## Finding the biaxial strain in the (001) plane that gives Zr3HfO8 (P1) a chosen volume per atom

At what biaxial strain in the (001) plane does the volume per atom of Zr3HfO8 (P1) reach 11.36 Å³, to within 0.03 Å³? We answer this with calculations using MACE-MPA-0+D3(BJ) in MACE. The choice is restricted to -4.5, -3, -1.5 and 0 %, since these are the only settings at which a run can be made.

Starting at 0 %, we find 11.96 Å³. So far the value is too high. Physics gives a clear hint here: stretching a crystal usually gives it more volume. Following that hint, we move to −1.5 % and obtain 11.79 Å³. By a straight-line estimate from the two latest runs, we need about −5.3 %. The closest setting is −4.5 %, which gives 11.37 Å³. This is within the tolerance, and the search ends here after three runs.